This search finds the biaxial strain in the (001) plane that brings the volume per atom of In4Au (Ccce) to 25.41 Å³, with a tolerance of 0.03 Å³. All runs were done with MACE-MPA-0 in MACE 0.3.16. Keep in mind that the calculations are available at -1.5, -0.75, 0, +0.75 and +1.5 % and at no other settings.

Run 1 is at +0.75 % and yields 25.81 Å³. At this point the result is too high. It is known that stretching a crystal usually gives it more volume. Following that, the next run uses -0.75 %, and the value there is 25.54 Å³. A straight line through the last two runs reaches the target at about -1.47 %. The nearest available setting is -1.5 %, which gives 25.41 Å³. That meets the target within the tolerance, which ends the search after three runs.